# On the biaxial strain in the (001) plane at which MgSc6CdC2 (Fm-3m) attains a set mean nearest-neighbour distance

At which biaxial strain in the (001) plane does the mean nearest-neighbour distance of MgSc6CdC2 (Fm-3m) come to 2.4844 Å, within 0.0020 Å? Calculations with MACE-MPA-0, run in MACE 0.3.16, are used to answer this. Runs are restricted to the settings -1.5, 0, +1.5 and +3 %.

The first run is made at 0 %. Result: 2.4715 Å.

So far the result is too low. It is known that stretching a crystal usually moves its atoms apart. The next setting was therefore +3 %, which gave 2.4841 Å.

This is within the tolerance of the target, and the search ends.